The aim of this part was to find the share of Te replaced by Se at which the density of CdSn2Pb3Te6 (Cmmm) reached 7.602 g/cm³, within 0.007 g/cm³. To answer this, calculations were run with PBEsol in VASP 6.6.1. Runs were possible only at the settings 0, 33.3, 50, 83.3 and 100 %, so the calculations were limited to these values.

The first setting tried was 33.3 %, and the result was 7.546 g/cm³. The value was below the target. Since one run could not show the direction, a second run was made at 83.3 %, which gave 7.490 g/cm³. The last step had gone the wrong way, so the next run was made at 0 %, on the other side. It gave 7.602 g/cm³. The result was within the tolerance, and the search ended here after three runs.